For NaLiSb2F12 (R-3m), we search for the biaxial strain in the (10-10) plane that brings the volume per atom to 17.53 Å³, accepting any result within 0.02 Å³. All runs use PET-OMat-S in UPET. Runs are available at -0.8, 0, +0.8 and +1.6 % and at no other settings.

At 0 %, the starting point, the calculation yields 17.25 Å³. The value obtained so far is too low. Since stretching a crystal usually gives it more volume, the next run uses +0.8 %, which gives 17.38 Å³.

Drawing a straight line through the last two points puts the target near +1.72 %. We run the closest available setting, +1.6 %, and obtain 17.52 Å³. The result is close enough to the target of 17.53 Å³, and no further runs are needed.